**Matching a target maximum zone-centre phonon frequency without LO shift within a set of crystals that contain silicon**

Search among 11 crystals that contain silicon for a maximum zone-centre phonon frequency without LO shift of 832.4 cm⁻¹, within 20.0 cm⁻¹. Method: SevenNet-l3i5 in SevenNet 0.13.0, one candidate per run. Candidates and their known mean atomic mass:

```
candidate   structure  mean atomic mass (u)
TiSiO4         P6_3mc                  23.3
W3Si5Ge          Fmm2                  85.0
Pd5SiPb           R3m                 109.6
Si2Ge3Sn       Pmn2_1                  65.5
Co5Si3Ge2      P4/mmm                  52.4
PdPt2RuSi4         Pm                  88.7
TiSi4C5           R3m                  22.0
Cd6SiGeO2        Imm2                  80.7
SiGePbS6           P2                  55.6
HfSi2CN2         P3m1                  45.8
SrHg2Si2         Imm2                 109.0
```

Among crystals that contain silicon, a higher mean atomic mass mostly goes with a lower maximum zone-centre phonon frequency without LO shift, according to earlier results. The search uses this.

1. The first candidate is SrHg2Si2, with a maximum zone-centre phonon frequency without LO shift of 305.1 cm⁻¹.
2. Below target. HfSi2CN2, whose mean atomic mass is lower at 45.8 u, gives 832.7 cm⁻¹.

This crystal is the one sought. Search complete.